The aim is to find the pressure at which the change in volume per atom of LiTa2AgS6 (Cmmm) reaches -1.75 %, within 0.20 %. Calculations with r2SCAN in VASP are used to answer this. Only the settings 1.5, 3, 4.5 and 6 GPa were available for the runs.

The search begins at 6 GPa, with a result of -6.19 %.

The opening run sat at one end of the available settings, and the value it produced was too low. The remaining candidates all lie on one side, so 4.5 GPa comes next. Its result is -4.83 %.

From the last two runs, a linear estimate puts the target at about 1.1 GPa. The closest setting available is 1.5 GPa, and there the result is -1.75 %.

The result lies within the tolerance, and the search is complete after three runs.